The task is to find, among 15 crystals that contain phosphorus, one whose maximum zone-centre phonon frequency without LO shift is 433.1 cm⁻¹, within 20.0 cm⁻¹. Candidates are calculated one after another with PET-MAD-S 1.6 in UPET. The candidates and their volume per atom, as found in earlier calculations, are these:

| candidate | structure | volume per atom (Å³) |
|---|---|---|
| ZnSiSbP | R3m | 23.3 |
| GaInSbP | Pmm2 | 27.1 |
| GaB3P2N2 | Amm2 | 10.4 |
| Ga4SbAs2P | Pm | 23.5 |
| WMoSbP3 | Cm | 16.5 |
| In3BAs2P2 | Cm | 22.8 |
| AlB4As2P3 | R3m | 14.0 |
| GaIn5As3P3 | Cm | 26.1 |
| AlIn2As2P | I-4m2 | 25.6 |
| NaPTeSe | R3m | 24.3 |
| TiWPC | P-6m2 | 12.4 |
| Al7P3N4 | R3m | 14.1 |
| Ga5BP6 | Cm | 18.5 |
| Al3GaB2P6 | Cm | 17.3 |
| AlGa2P3 | P3m1 | 20.3 |

For crystals that contain phosphorus, earlier results show that the maximum zone-centre phonon frequency without LO shift is mostly lower where the volume per atom is larger. We let this guide the search. For Ga4SbAs2P, the first crystal calculated, the maximum zone-centre phonon frequency without LO shift is 334.2 cm⁻¹. That's too low, so next is a crystal with a smaller volume per atom: AlGa2P3, at 20.3 Å³. It gives 441.3 cm⁻¹. The result is close enough to 433.1 cm⁻¹, so we have found the crystal we were after.